For BaHf2PbO6 (P4/mmm), the question is which biaxial strain in the (001) plane gives a volume per atom of 13.79 Å³ within 0.03 Å³. Each run is an LDA calculation in VASP. Calculations are available only at -3, -2, -1 and 0 %.

At -3 %, the starting point, the result is 13.19 Å³. The last result is too low. As stretching a crystal usually gives it more volume, the next candidate is -2 %, whose run gives 13.39 Å³. A linear estimate through the last two points gives about 0.0 %, so the next run is at 0 %. It yields 13.80 Å³. This satisfies the tolerance. No more settings are tried.